## Which crystal fits? A target minimum optical phonon frequency among crystals that contain copper

This search covers 9 crystals that contain copper. The goal is a minimum optical phonon frequency of 53 cm⁻¹, within 2 cm⁻¹. Candidates are calculated one at a time with PBEsol in the unnamed code. Previous calculations provide the bulk modulus for all candidates. They are listed in the following table.

```
candidate          bulk modulus (GPa)
CoCuSn4 (P4/mmm)                89.15
Cu5Pt3 (R-3m)                  213.08
Al3Cu2Ru (P4/mmm)              156.27
Cu3AsS4 (I-42m)                 84.79
Cs2NaCuO2 (C2/m)                10.93
InCuSe2 (R-3m)                  82.02
TaCuW2 (P4mm)                  254.61
AlCuIrRu (P3m1)                224.89
CuInS2 (I-42d)                  76.18
```

Earlier results for crystals that contain copper show a trend. Those with a higher bulk modulus mostly have a higher minimum optical phonon frequency. We use this to choose the next candidate. The first calculation is for Cu5Pt3. It gives 68 cm⁻¹. The last result is too high. We therefore try Al3Cu2Ru, whose bulk modulus of 156.27 GPa is lower. This gives 122 cm⁻¹. Al3Cu2Ru did not behave as the rule of thumb predicts. Its result moved away from the target. The bulk modulus is only a rough guide. We go on. We are above the target. Next is Cs2NaCuO2, with a lower bulk modulus of 10.93 GPa. Its result is 52 cm⁻¹. This crystal meets the tolerance. The search ends after three runs.